### A target band gap among crystals that contain platinum

The task: find one of 12 crystals that contain platinum whose band gap is 1.5 eV, within 0.1 eV. We calculate candidates one by one with GLLB-SC in GPAW 26.7.0. PBEsol provides the relaxed structures. The calculations here start from them. Each candidate comes with a known mean atomic mass, listed below.

| candidate | structure | mean atomic mass (u) |
|---|---|---|
| Ti4PdPt3Si4 | P-43m | 83 |
| PtH4 | I4_1md | 40 |
| Ti4PdPt3Ge4 | P-43m | 98 |
| Ti4PdPt3Sn4 | P-43m | 113 |
| PdPtI4 | Pc | 135 |
| Cs2PtCl6 | Fm-3m | 75 |
| Mg2Pt3O8 | R-3m | 59 |
| CdPtF6 | R-3 | 53 |
| HfPtSi | half-Heusler | 134 |
| PtI2 | P2_1/c | 150 |
| PdPtSe4 | P2_1/c | 103 |
| Li8PtO6 | R-3 | 23 |

The choice follows a trend from earlier results for crystals that contain platinum: a higher mean atomic mass mostly comes with a smaller band gap.

1. First we calculate Li8PtO6. We get 3.7 eV.
2. Above the target. Next comes Ti4PdPt3Ge4, with a higher mean atomic mass of 98 u. It gives 1.2 eV.
3. A straight line through the last two results puts the target at a mean atomic mass of about 89 u. Ti4PdPt3Si4 comes nearest among those left, with 83 u. It gives 1.4 eV.

This is the crystal we are looking for, so the search ends.